For 9 films that contain zinc, the question is which one has an electron affinity of 3.87 eV within 0.03 eV. Runs use r2SCAN+D4 with the unnamed code, one crystal at a time. All crystal structures are those relaxed with r2SCAN before the present runs. Earlier calculations give the band gap of each candidate, listed below.

| candidate | crystal structure | film | band gap (eV) |
|---|---|---|---|
| MgZn2Cd3O6(10-10) | P31m | 5.1 Å | 1.731 |
| HgZnTe2(11-20) | R3m | 11.1 Å | 1.210 |
| MgZn3Cd2O6(10-10) | P31m | 5.1 Å | 1.786 |
| ZnHgTeSe(11-20) | P3m1 | 4.3 Å | 2.413 |
| ZnSe(11-20) | wurtzite | 6.1 Å | 2.807 |
| MgZnSe2(11-20) | P3m1 | 8.3 Å | 2.983 |
| Zn2BeSe2S(11-20) | P3m1 | 7.6 Å | 3.038 |
| ZnCd2S3(100) | C2 | 6.0 Å | 2.353 |
| MgZn4S5(100) | Imm2 | 5.7 Å | 3.083 |

Earlier results for films that contain zinc show that those with a larger band gap mostly have a smaller electron affinity. This trend guides the choice of candidates, and it applies only to films that contain zinc.

The search begins with MgZn2Cd3O6(10-10), whose electron affinity comes out at 4.27 eV. The next candidate, ZnCd2S3(100), has a larger band gap of 2.353 eV and gives 3.87 eV. This crystal is the one sought, and the search ends after two runs.